The aim here is to find the thickness of a film with (10-10) faces at which CdS (wurtzite) has an electron affinity of 4.426 eV, give or take 0.020 eV. Each run uses PBE+D3 in PySCF. Before these calculations, the crystal structures were relaxed with PBE. The available settings are limited to 7.3, 10.9, 14.5 and 18.2 Å.

The first run, at 7.3 Å, gives 4.263 eV.

Run one used an extreme setting, and its value was too low. That leaves settings on one side only, and 10.9 Å comes next, giving 4.431 eV.

That is within tolerance of the target, so the search stops here after two runs.